We search 14 crystals that contain indium for a Debye temperature of 306.6 K, within 5.0 K, calculating one candidate at a time with GFN1-xTB in tblite.

The table below gives the known mean atomic mass of every candidate.

| candidate | structure | mean atomic mass (u) |
|---|---|---|
| Al2Ga3InAs6 | C222 | 69.0 |
| Al2In3P4N | R3m | 53.6 |
| AlGaIn6P8 | Pm | 64.6 |
| AlIn3P4 | P-4m2 | 61.9 |
| Al3Ga2InAs5P | Cm | 61.7 |
| Ga2In2AsP3 | Cmm2 | 67.1 |
| In6As3P2N | P31m | 82.5 |
| Al2In3P5 | R3m | 55.3 |
| ScGa4InN6 | Cm | 43.6 |
| AlGa4InAs3P3 | P1 | 61.5 |
| InP | R-3m | 72.9 |
| Ga3InAs4 | P-4m2 | 78.0 |
| In4As3P | R3m | 89.4 |
| AlInP2 | Cm | 50.9 |

Within crystals that contain indium, earlier results link a higher mean atomic mass to a lower Debye temperature in most cases. This points the search to the next candidate.

The first candidate is AlIn3P4, with a Debye temperature of 287.1 K. To raise the result, we choose Al2In3P4N, whose mean atomic mass of 53.6 u is lower. The calculation gives 306.3 K. Al2In3P4N reaches 306.3 K, which meets the target of 306.6 K. This took two runs in total.